For Te2C (Pbcn), the biaxial strain in the (001) plane is to be found at which the strain normal to the plane comes to -1.415 %, with a tolerance of 0.200 %. The runs are done with HSE06+D3 in VASP 6.6.1. Runs may be carried out at -2.4, -1.2, +1.2 and +2.4 %, and at no other settings.

First, -2.4 % is tried. This gives 1.829 %. Because a crystal that is stretched in a plane usually gets thinner across it, a value that is too high indicates on which side the next setting should lie. The setting -1.2 % was taken and yielded 0.925 %. The last two runs are joined by a straight line, which meets the target at about +1.9 %. The nearest setting, +2.4 %, gives -1.447 %. Since the tolerance is satisfied, the search stops at this point, after three runs.